### Solving for the share of Hg replaced by Zn at which Cd4Hg2Se5S (Cm) reaches a target density

We seek the share of Hg replaced by Zn at which Cd4Hg2Se5S (Cm) has a density of 5.62 g/cm³, within 0.05 g/cm³. The calculations use Stillinger-Weber in LAMMPS 22 Jul 2025. The search is limited to the settings 0, 25, 50, 75 and 100 %.

We start at 50 %. The result is 5.99 g/cm³. Too high. A single run cannot show the direction. The next run is at 100 %. It yields 5.47 g/cm³. From the last two runs, a straight line gives about 86 %. We take 75 %, the nearest setting. It returns 5.73 g/cm³. Setting 75 % and setting 100 % sit next to each other. Their results enclose 5.62 g/cm³. Neither is within the tolerance. We report 75 %, which gives 5.73 g/cm³. The target would be reached at about 86 % by linear interpolation.